Using the unnamed code with r2SCAN+SOC, we vary the biaxial strain in the (0001) plane for CrMo3N4 (P-6m2) until its volume per atom comes to 9.26 Å³, within 0.02 Å³. The available runs cover -1.6, -0.8, 0, +0.8 and +1.6 % and no other settings.

A first run at 0 % yields 9.49 Å³. Setting −1.6 % is tried next and gives 9.27 Å³. The choice follows from the last result being too high, since stretching a crystal usually gives it more volume. With this, the target is met and the search is complete.